Target volume per atom of V6PdPt (Pm-3): scan over biaxial strain in the (001) plane

The question was at which biaxial strain in the (001) plane the volume per atom of V6PdPt (Pm-3) would come to 14.084 Å³, with a tolerance of 0.020 Å³. Calculations with MACE-MPA-0 in MACE were used to answer it. Calculations were possible only at -1.5, -0.75, 0, +0.75 and +1.5 %, so the search was restricted to these settings.

Starting at 0 %, the calculation returned 13.847 Å³.
The value at that point was too low. Since stretching a crystal usually gives it more volume, the next run used +1.5 %, which gave 14.090 Å³.
That result was close enough to 14.084 Å³, so the search stopped after two runs.
From interpolation between the runs, the setting for exactly 14.084 Å³ was estimated at about +1.463 %.